### Finding the share of Te replaced by S that gives Sb2Te3 (single layer) the wanted lattice parameter a

Our question is this: which share of Te replaced by S brings the lattice parameter a of Sb2Te3 (single layer) to 4.310 Å, to within 0.020 Å? To find out, we run calculations with PBE in VASP. Only the settings 0, 16.7, 41.7, 75 and 100 % can be used for the runs, so we have to pick from this list.

The first run, at 75 %, gives 3.970 Å.
Too low. To see which way the value moves, we need a second run, this time at 41.7 %. It gives 4.157 Å.
A linear estimate based on the last two runs points to about 14 %. At 16.7 %, the nearest available setting, the result is 4.222 Å.
We moved in the right direction, but not far enough yet. The next run is at 0 %, and it gives 4.302 Å.
We have hit the target of 4.310 Å closely enough, so no more runs are needed. In total the search took four runs.

Here are all the runs from this walkthrough, shown in the order we ran them.

| share replaced (%) | a (Å) |
|---|---|
| 75 | 3.970 |
| 41.7 | 4.157 |
| 16.7 | 4.222 |
| 0 | 4.302 |